For a set of 16 crystals that contain tin, the task is to find one with a formation energy of -2.6352 eV/atom, within 0.1000 eV/atom. Candidates are calculated one by one with MACE-MPA-0 in MACE.

The volume per atom of each candidate is known from earlier calculations and is listed in the table below.

| candidate | volume per atom (Å³) |
|---|---|
| SnPSe3 (P2_1/c) | 27.8 |
| CoAuSn (I4/mmm) | 17.6 |
| Cr3SnP (P-42_1m) | 15.4 |
| Mg4SiSnO8 (C2/m) | 11.0 |
| GeSnO3 (Amm2) | 13.9 |
| TiSnO3 (cubic perovskite) | 12.3 |
| Ge3Sn2Se4S (Cm) | 24.7 |
| Ca8ZnSnO10 (R-3m) | 14.0 |
| CoNiSn2 (P-3m1) | 17.4 |
| RuSnPb2O6 (Pmm2) | 13.7 |
| ZrSnO3 (cubic perovskite) | 14.7 |
| SiGeSn2S8 (Imm2) | 22.0 |
| ZrTiSn2O6 (R3m) | 14.4 |
| SiSnSe4 (Cmmm) | 25.0 |
| CdSn3O4 (P4/mmm) | 16.7 |
| Ba2ZrSnO6 (Fm-3m) | 15.0 |

For crystals that contain tin, earlier results show that a larger volume per atom mostly goes with a higher formation energy, and the choice of candidates followed this trend. The first candidate is SnPSe3, and its formation energy comes out as -0.2653 eV/atom. Because this is too high, we move to a smaller volume per atom and calculate CoAuSn, whose volume per atom is 17.6 Å³. This gives 0.0618 eV/atom. Against the rule of thumb, CoAuSn gives a result further from the target. The volume per atom alone therefore does not decide the outcome, and the search goes on. Since the value is too high, the next candidate is Mg4SiSnO8, with a smaller volume per atom of 11.0 Å³. Its result is -2.5927 eV/atom. This crystal is therefore the one the search was looking for.